The aim is to find the biaxial strain in the (001) plane at which the band gap of HBr (Cmc2_1) reaches 7.079 eV, within 0.010 eV. This is determined by calculations with G0W0@PBE in ABINIT 10.8.3. The geometries were taken from an earlier relaxation with r2SCAN+D3(BJ). No settings other than -2.4, -1.2, 0, +1.2 and +2.4 % are accessible in the calculations.

An initial calculation at +2.4 % resulted in 7.268 eV. A value that was too high was obtained with the first run, which used an extreme setting. Settings on one side only are left to be tried. 0 % was run next and yielded 7.164 eV.

From a straight line through the last two points, the target is expected at approximately -2.0 %, so the nearest available setting, -2.4 %, was used next, giving 7.055 eV. With the target between the values at -2.4 % and 0 %, an intermediate setting of -1.2 % was chosen. This yielded 7.110 eV. Between -2.4 % and -1.2 %, two adjacent settings, the target of 7.079 eV is crossed, but neither result is close enough to it. The nearest value is 7.055 eV, for -2.4 %. By linear interpolation, the target would be reached at about -1.9 %.